For SiGe (zinc blende), we look for the thickness of a hydrogen-capped film with (110) faces that gives an electron affinity of 3.486 eV within 0.020 eV, using PBEsol calculations in VASP. The setup permits runs at 5.9, 7.9, 9.8 and 11.8 Å. No intermediate or further settings enter the calculation.

Starting at 11.8 Å, we find 3.552 eV. An extreme setting opens the search, and its result exceeds the target. The remaining candidates therefore all lie on one side. The protocol now runs 7.9 Å and records 3.393 eV. With the target bracketed by 7.9 Å and 11.8 Å, we test 9.8 Å in between and find 3.489 eV. With this result inside the tolerance around the target of 3.486 eV, the search concludes after three runs.